Matching a wanted minimum direct gap within crystals of space group C2/m that contain sulfur

The aim is to find, among 12 crystals of space group C2/m that contain sulfur, one with a minimum direct gap of 0.8 eV to within 0.1 eV. Each candidate is calculated in turn with PBEsol in the unnamed code.

Below is the formation energy of each candidate, as obtained in earlier calculations.

| candidate | formation energy (eV/atom) |
|---|---|
| PbSbS2Br | −0.55 |
| CsAg3S2 | −0.42 |
| Cd4PbS5 | −0.56 |
| Pb5SeS4 | −0.56 |
| Sr2MgB2S6 | −1.24 |
| Mg5CdS6 | −1.33 |
| Sc2S3 | −1.93 |
| Pb7Te2S5 | −0.48 |
| Y2Si2S7 | −1.20 |
| SnCS4 | 0.10 |
| Pb3Se2S | −0.54 |
| Mg6Se5S | −1.30 |

For crystals of space group C2/m that contain sulfur, earlier results link a higher formation energy to a smaller minimum direct gap in most cases. Candidates are picked with this in mind.

The calculation for Pb3Se2S, the first candidate, yields a minimum direct gap of 0.2 eV. The result falls short of the target. We move to a lower formation energy and take Y2Si2S7 (−1.20 eV/atom), which yields 1.8 eV. Too high. The next choice is Cd4PbS5, whose formation energy of −0.56 eV/atom is higher, and its result is 1.5 eV. Since the value is above the target, we turn to PbSbS2Br, with a higher formation energy of −0.55 eV/atom. It returns 1.3 eV. The search ends without a match. From the results so far and the rule that guided the search, the wanted crystal should have a formation energy between −0.55 eV/atom and −0.54 eV/atom, but none of the untried candidates lies in that range. The closest result was that of PbSbS2Br, at 1.3 eV.